The aim is to find the biaxial strain in the (001) plane at which VPO4 (Cmcm) has a band gap of 0.503 eV, to within 0.005 eV. I use r2SCAN in VASP 6.6.1. The settings I can compute are limited to -2.25, -1.5, -0.75 and 0 %.

My first run is at 0 %. It gives 0.599 eV. My first run used the setting at one end of the range, and its result came out too high. That leaves only settings on one side, so I ran −0.75 % next, which gives 0.566 eV.

The linear estimate from the last two runs is about −2.18 %. I run the closest setting, −2.25 %, and get 0.502 eV. The search ends at −2.25 %, which gives 0.502 eV, within the tolerance. It took three runs.